Candidates: 15 crystals of two elements. Wanted: a maximum zone-centre phonon frequency without LO shift of 313.49 cm⁻¹, tolerance 8.00 cm⁻¹. The maximum zone-centre phonon frequency without LO shift is computed candidate by candidate with PET-OMat-S in UPET. Already available for all candidates: the mean atomic mass.

| candidate | structure | mean atomic mass (u) |
|---|---|---|
| Al7Ag | Fm-3m | 37.09 |
| La3In | Cu3Au type | 132.89 |
| Cu3Au | Cu3Au type | 96.90 |
| AuPt7 | Fm-3m | 195.32 |
| RhBi | NiAs type | 155.94 |
| CuSn4 | I4/mmm | 107.68 |
| LaSb | rock salt | 130.34 |
| PtRu5 | Pmmm | 116.74 |
| Au5Pd3 | I4/mmm | 163.01 |
| NaBi2 | cubic Laves | 146.98 |
| MoP | WC type | 63.46 |
| RuRe | P3m1 | 143.64 |
| Ta3Mo5 | Im-3m | 127.82 |
| HfSe | WC type | 128.73 |
| ZnAl4 | R-3m | 34.66 |

Known trend for crystals of two elements: as mean atomic mass rises, maximum zone-centre phonon frequency without LO shift mostly falls. The choice of candidates follows this.

Starting candidate: RhBi, with 179.33 cm⁻¹.

That is too low. Next comes a crystal with a lower mean atomic mass: Cu3Au, at 96.90 u. It gives 208.00 cm⁻¹.

Too low. So the next pick has a lower mean atomic mass. Al7Ag, with 37.09 u, gives 308.43 cm⁻¹.

The target was 313.49 cm⁻¹. This crystal meets it. No further candidates are needed.